Crystals that contain vanadium: selection by bulk modulus

The 12 crystals that contain vanadium considered here are calculated one at a time with PET-MAD-S 1.6 in UPET, until one gives a bulk modulus of 288 GPa within 8 GPa.

Values of the formation energy from earlier calculations are given for each candidate in the table below.

```
candidate         formation energy (eV/atom)
ScVN2 (R-3m)                          -1.716
Ba2VBiN4 (P4mm)                       -0.578
TaVSi (P3m1)                           0.045
Ta2VCN2 (P3m1)                        -1.048
VWN2 (P-6m2)                          -0.853
ScVH2 (Pmmm)                          -0.222
Sc5ZrVTe2 (Amm2)                      -0.628
V5Al (Cmmm)                           -0.119
VMo3 (Immm)                           -0.113
NbVCN (P-6m2)                         -0.812
HfTiV2Si4 (Pmmm)                      -0.329
Hf2VN3 (P-3m1)                        -1.685
```

For crystals that contain vanadium, earlier calculations indicate that the bulk modulus is mostly lower where the formation energy is higher. The selection of candidates follows this trend.

For TaVSi, the first candidate, the bulk modulus comes out at 166 GPa. The result falls short of the target. The next candidate is therefore NbVCN, whose formation energy is lower at -0.812 eV/atom, and it yields 235 GPa. The value lies below the target, so Ta2VCN2, whose formation energy of -1.048 eV/atom is lower, is calculated next, giving 282 GPa. With the target of 288 GPa met within the tolerance, the search ends here, after three runs, with this crystal.